The question here is at which pressure the density of YSc2InN4 (P4mm) reaches 5.750 g/cm³, within 0.010 g/cm³. I answer it with calculations using PBE in VASP 6.6.1. The calculations can be set up at 0, 2.5, 5 and 7.5 GPa, and at no other settings.

The run at 0 GPa comes out at 5.663 g/cm³. The value so far is too low. Since pressure raises the density, the next run moves to 2.5 GPa, which gives 5.746 g/cm³. This lies within the tolerance of the target, so the search ends here.